Hunting through crystals that contain vanadium for a target basal-plane thermal expansion coefficient at 300 K

The task: find among 9 crystals that contain vanadium one whose basal-plane thermal expansion coefficient at 300 K is 5.0 ×10⁻⁶/K, within 0.2 ×10⁻⁶/K. I worked through the candidates one at a time with PBEsol in Quantum ESPRESSO.

Here is the Debye temperature of each candidate, as found in earlier calculations.

```
candidate  structure  elastic Debye temperature (K)
VPt           P4/mmm                         451.70
VAs        NiAs type                         480.38
VAl3          I4/mmm                         709.22
VP         NiAs type                         656.08
VN           WC type                        1068.93
VSe          WC type                         500.77
VMoC2          P-3m1                         816.20
VB2           P6/mmm                        1163.70
TiVC2         P4/mmm                         983.45
```

To pick the next candidate, I leaned on a pattern seen in earlier results for crystals that contain vanadium: where the Debye temperature is higher, the basal-plane thermal expansion coefficient at 300 K is mostly smaller.

I began with TiVC2 and got 6.8 ×10⁻⁶/K.

Since the value is too high, I chose VB2, with a Debye temperature of 1163.70 K, which is higher. The result is 3.4 ×10⁻⁶/K.

The linear estimate from the last two results is a Debye temperature of about 1078.88 K. VN, with 1068.93 K, is nearest among those left and gives 4.9 ×10⁻⁶/K.

This is the crystal I was looking for, and the search ends after three runs.